The target is a strain normal to the plane of 0.79 % for MgTe (wurtzite), within 0.08 %, and the setting to find is the biaxial strain in the (0001) plane. The runs used PBE in VASP. The setup allows runs at -1, -0.5, +0.5 and +1 % and at no other settings.

At +1 %, the first run gives −0.83 %. The value so far is too low. Since a crystal that is stretched in a plane usually gets thinner across it, the next run was −0.5 %, which gave 0.41 %.

The linear estimate from the last two runs is about −0.96 %. The closest setting available is −1 %, giving 0.83 %. That is within the tolerance of the target, so the search ends here.